We look for a crystal with a formation energy of -0.2090 eV/atom, within 0.0500 eV/atom. There are 10 crystals of four elements to choose from. Each candidate is calculated on its own, with PBEsol in VASP. For each candidate, the mean nearest-neighbour distance is known from earlier work. Here are the values.

| candidate | mean nearest-neighbour distance (Å) |
|---|---|
| SbAs3Te5Se (Cm) | 2.80 |
| In2Ni4CuAg (Pm) | 2.56 |
| NbRe2WP4 (Pmm2) | 2.44 |
| Ga4CdNiBi4 (C222) | 2.71 |
| BaSrZr2O6 (P4/mmm) | 2.24 |
| Hf2CoCuSn2 (P3m1) | 2.61 |
| Li2NiCuO4 (P2/m) | 1.91 |
| CuAgPdSn (Pmmm) | 2.76 |
| AlGaIn6P8 (Pm) | 2.47 |
| AlGaCu10Hg4 (Cmmm) | 2.56 |

For crystals of four elements, earlier results show that a larger mean nearest-neighbour distance mostly goes with a higher formation energy. We use this to pick the next candidate.

1. We start with AlGaCu10Hg4. Its formation energy comes out as 0.0043 eV/atom.
2. The result is too high, so we go to a smaller mean nearest-neighbour distance. The next candidate is AlGaIn6P8 (mean nearest-neighbour distance 2.47 Å). We get -0.2450 eV/atom.

This is the crystal we were looking for.